**Finding the share of Co replaced by Ir that gives GaCo (CsCl type) a chosen density of states near the Fermi level**

Using LDA in SIESTA, we look for the share of Co replaced by Ir at which the density of states near the Fermi level of GaCo (CsCl type) equals 0.64 states/eV per atom to within 0.01 states/eV per atom. Structural relaxation was done beforehand with r2SCAN. The choice is limited to 0, 25, 50, 75 and 100 %. Runs at other settings are not possible.

The first run, at 75 %, gives 0.49 states/eV per atom.

The result lies below the target, but a single run says nothing about the direction. A second run at 50 % gives 0.50 states/eV per atom.

We need to go further in the same direction, and 25 % gives 0.57 states/eV per atom.

The last step went the right way but not far enough, so we go on to 0 %. It gives 0.63 states/eV per atom.

This is within the tolerance, so the search ends here.